TiSi2O6 (C222): vary strain along [100] under uniaxial stress until the transverse strain is -0.337 % (tolerance 0.070 %). Calculated with PBEsol using Quantum ESPRESSO. Runs are available only at -2, -1, +1 and +2 %.

Start at +2 %. Result: -0.690 %.
Because a crystal that is stretched in one direction usually shrinks across it, a value that is too low calls for a step toward +1 %. Run at +1 %: -0.344 %.
This is within the tolerance around the target of -0.337 %, so the search ends here after two runs.